# Comparing crystals of three elements against a target refractive index

Which of 12 crystals of three elements has a refractive index of 1.65, within 0.03? The refractive index is calculated for one candidate at a time, with PBE in VASP. These calculations start from structures that had already been relaxed with PBEsol.

For each candidate, the band gap is already available from earlier calculations.

| candidate | structure | band gap (eV) |
|---|---|---|
| KMgF3 | cubic perovskite | 7.3 |
| LiAg2Br3 | Cmmm | 0.9 |
| Na4Br3Cl | Pm-3m | 4.4 |
| K2PdC2 | P-3m1 | 1.4 |
| NaLiCl2 | P4/mmm | 5.7 |
| Ge2SiN4 | R3m | 2.0 |
| Li2SnN2 | P-3m1 | 2.1 |
| YInO3 | R3c | 2.8 |
| AlBN2 | P3m1 | 4.2 |
| K2PdH4 | I4/mmm | 2.7 |
| Al2CS | P3m1 | 1.6 |
| Cs2BrCl | P4/mmm | 4.9 |

For crystals of three elements, earlier results suggest that the band gap and the refractive index tend to move in opposite directions. Candidates with a larger band gap are therefore expected to have a lower refractive index.

1. The first candidate is Cs2BrCl, and its refractive index comes out as 1.74.
2. Too high. A larger band gap should help, so NaLiCl2 (5.7 eV) comes next and yields 1.65.

This crystal is the one that was looked for, and the search ends here.